# Looking through crystals that contain cadmium for the right effective electron mass

This example shows how to search 9 crystals that contain cadmium for an effective electron mass of 0.495 mₑ, to within 0.010 mₑ, by calculating the effective electron mass of one candidate at a time with PW91 in FLEUR. A separate method, PBE, was used to relax the crystal structures before these calculations were run. From earlier calculations we already know the band gap of each candidate:

<table>
<tr><th>candidate</th><th>structure</th><th>band gap (eV)</th></tr>
<tr><td>Cs2CdHgCl6</td><td>Fm-3m</td><td>0.449</td></tr>
<tr><td>CdPbSeS</td><td>P3m1</td><td>0.924</td></tr>
<tr><td>Cd3HgSeS3</td><td>Pm</td><td>0.420</td></tr>
<tr><td>CaCdSeS</td><td>Pmm2</td><td>1.678</td></tr>
<tr><td>Cd2TeS</td><td>P-4m2</td><td>0.415</td></tr>
<tr><td>BeCd2SeS2</td><td>P3m1</td><td>1.456</td></tr>
<tr><td>CdPbF4</td><td>P4/mmm</td><td>2.946</td></tr>
<tr><td>CdF2</td><td>rutile</td><td>2.915</td></tr>
<tr><td>Cd4TeS3</td><td>Pmm2</td><td>0.350</td></tr>
</table>

In earlier results for crystals that contain cadmium, the band gap and the effective electron mass mostly rise together, with a larger band gap going with a larger effective electron mass. This tells us which candidate to pick.

Our first calculation is for Cs2CdHgCl6, and it gives 0.181 mₑ. Too low. Following the rule of thumb, we move to a larger band gap and try CdF2 (2.915 eV), which gives 0.435 mₑ. That is too low, so we pick a crystal with a larger band gap: CdPbF4, whose band gap is 2.946 eV. It gives 0.501 mₑ. The result is near enough to 0.495 mₑ, and this crystal is the one we wanted.